Finding a crystal with a chosen volume per atom among crystals of space group Cm that contain nitrogen

The task is to find a crystal among 14 crystals of space group Cm that contain nitrogen whose volume per atom is 9.4 Å³. A deviation of 0.4 Å³ is allowed. We calculate one candidate after another with PET-MAD-S 1.6+D3(BJ) in UPET.

The following table gives the known mean atomic mass of every candidate.

```
candidate     mean atomic mass (u)
GaIn2N3                         57
GaInN2                          53
Al5Ga3N8                        29
YInN2                           58
In4N3Cl3                        61
Sc4AlGa2InN8                    36
Al5GaN6                         24
AlGa6InN8                       42
AsPI4N2                         80
Al3BN4                          18
Y2Sc2AlN5                       36
Sc2GaIn3N6                      49
AlB7N8                          13
Al2GaInN4                       37
```

Earlier data on crystals of space group Cm that contain nitrogen help here. In these, the volume per atom is mostly larger where the mean atomic mass is higher. This tells us which candidate to try.

1. We begin with Sc4AlGa2InN8, which gives 10.5 Å³.
2. Too high. We move to a lower mean atomic mass and choose Al5Ga3N8 (29 u). The result is 10.7 Å³.
3. With Al5Ga3N8, the result moved in the wrong direction. The rule of thumb failed here. Other factors besides the mean atomic mass must matter. The search goes on. We are above the target. Next is Al5GaN6, with a lower mean atomic mass of 24 u. Its result is 10.5 Å³.
4. The last result is too high. We therefore try Al3BN4, whose mean atomic mass of 18 u is lower. This gives 9.2 Å³.

This is the crystal we were looking for. The search stops here.